Target: a minimum direct gap of 2.59 eV for TaNbBi2O8 (Pm), within 0.01 eV, set by strain along [100] under uniaxial stress. Runs use revPBE in SIESTA 5.4.2. All calculations use structures relaxed earlier with PBEsol. The accessible settings are limited to -3, -1.5, 0, +1.5 and +3 %.

At −1.5 %, the first result is 2.52 eV. This is too low, and one run does not show which way to go, so a second run follows at 0 %. It gives 2.56 eV.

By a straight line through the last two results, the target lies at about +1.1 %. Run at the nearest setting, +1.5 %: 2.59 eV. The result is within the tolerance, so the search stops here, after three runs.